How the pressure was adjusted to set the lattice parameter c of Si3Ge5 (P3m1)

In this example we wanted to know at which pressure the lattice parameter c of Si3Ge5 (P3m1) reached 13.24 Å, within 0.01 Å. We answered this with GFN1-xTB calculations in tblite 0.8.0. We could only run calculations at 0, 2, 4 and 6 GPa, so we limited the search to these settings.

The first run, at 6 GPa, gave 12.97 Å. We were too low at this stage. Since pressure usually shortens the lattice parameters, we moved to 2 GPa, on the side that should correct this. That run gave 13.14 Å. We drew a straight line through the last two results. It crossed the target at about -0.4 GPa, so we ran the nearest available setting, 0 GPa, and got 13.25 Å. This was close enough. The setting 0 GPa gave 13.25 Å, and the search was finished after three runs.